From a pool of 15 crystals of space group F-43m, one candidate at a time is calculated with r2SCAN in the unnamed code, with the goal of finding a minimum optical phonon frequency of 89.53 cm⁻¹ to within 6.00 cm⁻¹. The table below gives the volume per atom of each candidate, taken from previous calculations.

<table>
<tr><th>candidate</th><th>volume per atom (Å³)</th></tr>
<tr><td>TaTeS</td><td>24.776</td></tr>
<tr><td>NbMnAlCo</td><td>12.893</td></tr>
<tr><td>TiMnRhGe</td><td>13.111</td></tr>
<tr><td>TaNbRuW</td><td>16.116</td></tr>
<tr><td>TiNbRuMo</td><td>15.572</td></tr>
<tr><td>In2NiAg</td><td>17.941</td></tr>
<tr><td>MgZrTlAg</td><td>20.747</td></tr>
<tr><td>TaRuWMo</td><td>15.664</td></tr>
<tr><td>NiCuAgSn</td><td>14.902</td></tr>
<tr><td>GaFe2Pt</td><td>13.236</td></tr>
<tr><td>GaFe2Co</td><td>11.736</td></tr>
<tr><td>ReTeS</td><td>21.697</td></tr>
<tr><td>NbNiWMo</td><td>15.077</td></tr>
<tr><td>Fe2PtSn</td><td>15.005</td></tr>
<tr><td>AlNiCu2</td><td>11.652</td></tr>
</table>

Previous results for crystals of space group F-43m reveal an inverse correlation: those with a larger volume per atom mostly exhibit a lower minimum optical phonon frequency. This informs the order of evaluation.

1. We begin with TiNbRuMo, for which the minimum optical phonon frequency is 199.34 cm⁻¹.
2. With the value too high, a larger volume per atom is sought, and ReTeS (21.697 Å³) is selected. It returns 91.78 cm⁻¹.

This crystal therefore meets the criterion of 89.53 cm⁻¹, and the search concludes after two runs.